The question is which of 14 crystals that contain nitrogen has an elastic constant C13 equal to 182.9 GPa to within 7.0 GPa. Candidates are calculated one after another with PET-OMAD-S, using UPET 0.3.1.

For each candidate, the formation energy from earlier calculations is as follows.

| candidate | formation energy (eV/atom) |
|---|---|
| ZrHf2MoN4 (P3m1) | -1.28 |
| Al3Ga2AsN4 (R3m) | -0.72 |
| BaLi4N2 (I4_1/amd) | -0.46 |
| AlGaIn2N4 (P3m1) | -0.44 |
| Hf2TiN3 (P-3m1) | -1.93 |
| TaNbN (P4/nmm) | -0.86 |
| TaNb5N6 (P-62m) | -1.33 |
| Al4As2PN (R3m) | -0.44 |
| HfMoN2 (P4/mmm) | -1.11 |
| Ti2MoCN2 (I4/mmm) | -1.23 |
| HfMoN2 (P-3m1) | -1.01 |
| AlSbPN (R3m) | -0.24 |
| Sc3InN4 (I4/mmm) | -1.49 |
| YScInN3 (P-3m1) | -1.24 |

Among crystals that contain nitrogen, a higher formation energy has mostly gone with a lower elastic constant C13 in earlier results. The next candidate is chosen on this basis.

Run 1, Ti2MoCN2: 102.7 GPa.

To raise the result, Hf2TiN3 is chosen, whose formation energy is lower (-1.93 eV/atom). Its value is 181.0 GPa.

This crystal meets the criterion, which concludes the search.